# Which of the crystals that contain selenium has the wanted transverse speed of sound

Goal: among 16 crystals that contain selenium, find one whose transverse speed of sound is 1.80 km/s within 0.05 km/s. Calculations use PBEsol in VASP 6.6.1, one crystal at a time. We already have the volume per atom of every candidate from earlier calculations. The table shows them.

```
candidate	structure	volume per atom (Å³)
Cd4TeSeS2	P3m1	27.849
MgPb2Se3	P-3m1	25.723
NiAsSe	P2_13	16.096
NaAl2AgSe4	I-4	25.117
GaAgHg2SeS3	Cm	23.955
Mg3ZnSe4	Cmmm	19.776
BeSe	rock salt	14.480
NaGaSe2	R-3m	21.374
Hg2SeS	P3m1	27.250
MgCdSe2	Pmc2_1	27.173
Zn5SeS4	Cm	19.834
ZnGaAgSe3	Cm	23.712
Zn3Be3Te2Se3S	P31m	20.804
Mg2HgTe2Se	P3m1	31.290
TaCu3SeS3	R3m	20.517
Zn2SeS	R3m	20.790
```

Earlier results for crystals that contain selenium show that a larger volume per atom mostly goes with a lower transverse speed of sound. This guides the choice. We calculate MgPb2Se3 first and get 1.99 km/s. Too high. Next is MgCdSe2, whose volume per atom is larger, at 27.173 Å³. The result is 1.80 km/s. So MgCdSe2 is the answer, with 1.80 km/s. It took two runs.